This search finds the strain along [010] under uniaxial stress that brings the transverse strain of Al5CoNi3Ru (Amm2) to -0.413 %, with a tolerance of 0.080 %. All runs were done with PBE in VASP. For this question, the choice is limited to -3, -1.5, +1.5 and +3 %, since those are the only settings at which runs are possible.

We start at -1.5 %. This gives 0.428 %.
The current value is too high, and a crystal that is stretched in one direction usually shrinks across it. This points to +3 % as the next setting. The run gives -0.703 %.
Drawing a straight line through the last two results, the target falls at about +1.8 %. The nearest setting we can use is +1.5 %. It gives -0.369 %.
That meets the target within the tolerance, which ends the search after three runs.